Selection among crystals of space group P2_1/m that contain tellurium by lattice parameter b

Which of 10 crystals of space group P2_1/m that contain tellurium has a lattice parameter b of 4.338 Å, within 0.030 Å, is determined by calculating the lattice parameter b of one candidate at a time with LDA in CP2K.

The table below gives the known mean atomic mass of every candidate.

```
candidate  mean atomic mass (u)
SbAsTe2Se                106.17
MoTe2                    117.05
ZrTe3                    118.51
BiSbTe2Se                132.98
TiMoTeSe3                 84.72
BiSbTe3                  142.71
InSbTe2Se                114.15
ScSbTe2Se                100.18
SnBiSbTe4                137.12
Mo2Te3Se                 108.95
```

Earlier results for crystals of space group P2_1/m that contain tellurium show that those with a higher mean atomic mass mostly have a larger lattice parameter b. This guides the choice of candidates.

For the first candidate, Mo2Te3Se, the lattice parameter b comes out as 3.451 Å. With the value too low, the next choice is BiSbTe3, whose mean atomic mass of 142.71 u is higher. The calculation gives 4.322 Å. The value is within the tolerance of the target, so this is the crystal that was looked for, and two runs were needed.